The question here was which of the 9 crystals that contain selenium reaches a maximum atomic spin moment of 0.6 μB to within 0.1 μB. I used LDA in GPAW 26.7.0 with local orbitals and calculated the candidates one after the other. All structures were taken from an earlier relaxation with PBE+D3(BJ).

For each candidate, the density of states near the Fermi level is known from earlier calculations, as shown in the following table.

| candidate | DOS within 0.2 eV of the Fermi level (states/eV per atom) |
|---|---|
| VSbSe4 (P-6m2) | 0.535 |
| VSe2 (P6_3/mmc) | 0.683 |
| VMoSe2S2 (P-6m2) | 0.461 |
| VSe2 (CdI2 type) | 0.798 |
| ScVSe2O2 (P-6m2) | 0.687 |
| ReTeSe (P-6m2) | 0.972 |
| VWSe2S2 (P-6m2) | 0.411 |
| VPtSe4 (P2/m) | 0.509 |
| VSeS (P-6m2) | 1.022 |

My choice was guided by a trend in earlier results for crystals that contain selenium: those with a higher density of states near the Fermi level mostly have a smaller maximum atomic spin moment.

For VSbSe4, the first candidate, I got a maximum atomic spin moment of 0.8 μB. Since the result was above the target, I moved to a higher density of states near the Fermi level and tried VSe2 (P6_3/mmc) (0.683 states/eV per atom), which gave 0.6 μB. So this is the crystal I was searching for, and I stopped at this point.